At which isotropic strain does MgO (rock salt) have a band gap of 4.3 eV? A deviation of up to 0.1 eV is accepted. The search uses PBEsol calculations run in the unnamed plane-wave code. No runs can be made at settings other than -2, 0, +0.5, +1, +2, +2.5 and +3 %.

The first run is made at +0.5 %. It gives 4.5 eV. This value is too high. One run does not show which way to go. A second run is therefore made at -2 %. It gives 5.2 eV. Drawing a straight line through the last two runs puts the target at about +1.21 %. The run is made at +1 %, as close as possible. It gives 4.3 eV. With 4.3 eV, the run at +1 % matches the target of 4.3 eV. No further runs are needed.